The task is to find the strain along [0001] under uniaxial stress that brings the minimum direct gap of TiSiC2 (R3m) to 1.328 eV, within 0.005 eV, with PBEsol calculations in Quantum ESPRESSO 7.5. Calculations are available only at 0, +1.2, +2.4 and +3.6 %.

The first run, at 0 %, gives 1.360 eV.

The value from the first run, made at an extreme setting, exceeds the target. With the search thus confined to one side, +1.2 % follows and gives 1.327 eV.

The search thus ends after two runs, the target of 1.328 eV being met within the tolerance.